Using PBEsol in GPAW, the biaxial strain in the (0001) plane was adjusted from run to run to bring the refractive index at 193 nm of Al3B3SbP2N3 (P31m) to 2.76, within 0.01. The available settings are limited to -0.75, 0, +0.75 and +1.5 %.

Starting at +1.5 %, the value obtained is 2.78. The first run used a setting at one end of the available range, and its value was too high. Only settings on one side therefore remain, and the next is +0.75 %, which gives 2.76. The value is accepted, being within the tolerance, and the search ends.